Exercise: find the pressure for which the volume per atom of PbO2 (rutile) equals 13.894 Å³ to within 0.030 Å³. We use PBEsol, as implemented in VASP. The calculations are limited to the settings 0, 1.5, 3 and 6 GPa.

We begin at 0 GPa. The result is 14.220 Å³.
Physics helps here: pressure lowers the volume per atom. The current value is too high. So we move to 3 GPa. Its result is 13.904 Å³.
The tolerance is met. The search took two runs.